Finding the share of Sb replaced by As that gives AlB4Sb5 (Imm2) a desired lattice parameter b

The question here is at which share of Sb replaced by As the lattice parameter b of AlB4Sb5 (Imm2) reaches 18.6409 Å, within 0.0800 Å. Calculations with PET-OMAD-S in UPET 0.3.1 are used to answer it. Calculations are available only at the following settings: 0, 40, 60, 80 and 100 %.

Starting at 60 %, the result is 18.2013 Å.

Being below the target, this result calls for a second run to find the trend. At 40 % we obtain 18.6449 Å.

That is close enough to the target of 18.6409 Å, and the search stops.

For reference, an interpolation between the runs gives about 40.2 % for exactly 18.6409 Å.